The volume per atom of Ti2N (I4_1/amd) should come to 12.267 Å³, give or take 0.020 Å³. We vary the biaxial strain in the (001) plane and compute the volume per atom with GFN1-xTB in tblite. Calculations exist for -2, -1, 0, +1 and +2 % and for no other settings.

First run: 0 %, giving 12.236 Å³.

The value so far is too low. Since stretching a crystal usually gives it more volume, the next setting is +2 %. It gives 12.377 Å³.

At 0 % and +2 % the value is on opposite sides of the target. A run at +1 % gives 12.312 Å³.

Between 0 % and +1 % there is no further setting to try. Their results enclose the target of 12.267 Å³, yet neither meets the tolerance. The best is 0 %, at 12.236 Å³. A linear estimate puts the target at about +0.4 %.